This section asks which biaxial strain in the (0001) plane gives Si5GeSnC5 (R3) a maximum zone-centre phonon frequency without LO shift of 751 cm⁻¹, within 5 cm⁻¹, and answers it with PBE calculations in VASP. Calculations can be done at -2, -1, 0, +1 and +2 % and at no other setting.

The search begins at −2 %, with a result of 818 cm⁻¹. A value that is too high at the outermost setting leaves a single direction open. The search therefore continues with 0 % and obtains 772 cm⁻¹. A straight line through the two latest results crosses the target near +0.9 %. The closest available setting is +1 %, and it yields 749 cm⁻¹. This agrees with 751 cm⁻¹ to within the tolerance, and the search is complete.